**A target volume per atom among crystals that contain arsenic**

Using MACE 0.3.16 at the MACE-MPA-0 level, we looked for a crystal among 9 crystals that contain arsenic whose volume per atom is 27.367 Å³, within 0.300 Å³, one calculation at a time. The candidates with their known mean atomic mass:

| candidate | structure | mean atomic mass (u) |
|---|---|---|
| In3Sb2As | P3m1 | 110.48 |
| AlIn2BAs4 | Pmm2 | 70.89 |
| Al4Sb3As3P4 | R3m | 58.70 |
| SrIn2As2 | P6_3/mmc | 93.42 |
| Ca6Sb2AsN | Fm-3m | 57.29 |
| GdAs | P6_3/mmc | 116.09 |
| In3SbAs2 | Cm | 102.68 |
| Ga2In3As5 | R3m | 85.85 |
| Al3As2P | I-4m2 | 43.63 |

Going by earlier results for crystals that contain arsenic, candidates with a higher mean atomic mass should mostly have a larger volume per atom, so the choice is made on that basis.

The search starts with In3SbAs2, giving 31.833 Å³. Too high. A lower mean atomic mass should help, so AlIn2BAs4 (70.89 u) comes next, giving 23.923 Å³. Linearly, the target should lie at a mean atomic mass of about 84.73 u. The nearest remaining crystal is Ga2In3As5 (85.85 u), which gives 27.433 Å³. This meets the target of 27.367 Å³, so it is the crystal in question.